I wanted to find which of 10 crystals of space group Cm has a band gap of 3.6 eV, within 0.2 eV, calculating the band gap for one candidate at a time with HSEsol in VASP 6.6.1. The geometries come from a prior relaxation with PBEsol. The table below lists the mean atomic mass of each candidate, which was already known.

| candidate | mean atomic mass (u) |
|---|---|
| Sn4Se3S5 | 72.67 |
| Al3Ga2InAs6 | 65.40 |
| Na3Cu5O4 | 37.56 |
| Sn2Sb2Te5 | 124.33 |
| Si2Ge3Sn3 | 78.77 |
| YAlGaN3 | 37.94 |
| Lu2HfSiO7 | 60.77 |
| YAl2Ga2InN6 | 40.10 |
| Li7AgO4 | 18.37 |
| ScAl2GaO6 | 26.46 |

Among crystals of space group Cm, earlier results indicate that a higher mean atomic mass usually comes with a smaller band gap. This tells me which candidate to try. Starting candidate: Sn2Sb2Te5, result 0.0 eV. The result is below the target. Next came Al3Ga2InAs6, with a lower mean atomic mass of 65.40 u, which gave 1.5 eV. Since the value falls short of the target, I took Na3Cu5O4, whose mean atomic mass is lower at 37.56 u. The result was 2.2 eV. To bring the value up, I picked Li7AgO4, with a lower mean atomic mass (18.37 u), and got 3.6 eV. This is the crystal the search was meant to find, and no further candidates need checking.